For Si5Ge2Pb5 (P3m1), the aim is a density of 7.28 g/cm³, within 0.04 g/cm³. The question is what pressure gets there, and LDA calculations in VASP 6.6.1 answer it. Here the choice is restricted: a run can be set up at 0, 2, 4, 6 and 8 GPa, but nowhere else.

The first run, at 0 GPa, gives 7.02 g/cm³. It is well established that pressure raises the density. Given that the current value is too low, 2 GPa is the natural next choice, and it yields 7.27 g/cm³. With that, the target of 7.28 g/cm³ is met within the tolerance after two runs.